Which of 12 crystals that contain strontium has an effective hole mass of 2.248 mₑ, within 0.100 mₑ? To answer this, the effective hole mass is calculated for one candidate at a time with PBEsol in FLEUR MaX-R8.1. The geometries were taken from an earlier relaxation with PBE. Earlier calculations provide the minimum direct gap of every candidate, as listed in the following table.

| candidate | minimum direct gap (eV) |
|---|---|
| RbSrIBr2 (P4/mmm) | 3.764 |
| Sr4Sb2O (I4/mmm) | 1.082 |
| SrMg2P2 (P-3m1) | 2.073 |
| Sr2ZrHfO6 (I4/m) | 3.838 |
| SrCaO2 (R-3m) | 3.538 |
| SrMg2As2 (P-3m1) | 1.378 |
| SrMg2Sb2 (P-3m1) | 1.491 |
| SrPbF4 (R-3m) | 4.908 |
| Ba4SrO5 (I4/mmm) | 2.150 |
| SrMg2Bi2 (P-3m1) | 0.364 |
| SrMgZnN2 (P2/c) | 1.003 |
| SrCeO3 (P3m1) | 1.952 |

Among crystals that contain strontium, a larger minimum direct gap has mostly gone with a larger effective hole mass in earlier results, and the choice of candidates is guided by this.

The first candidate is SrMg2P2, with an effective hole mass of 0.332 mₑ. The value is too low. A crystal with a larger minimum direct gap is taken next, RbSrIBr2 (3.764 eV), and gives 1.559 mₑ. Joining the last two results by a straight line gives a minimum direct gap of about 4.714 eV for the target. SrPbF4, with 4.908 eV, is the closest of those remaining and gives 5.498 mₑ. A linear estimate based on the last two results puts the required minimum direct gap at about 3.964 eV. The nearest candidate left is Sr2ZrHfO6, with 3.838 eV, and the calculation gives 2.308 mₑ. This crystal matches the target within the tolerance and is the one sought.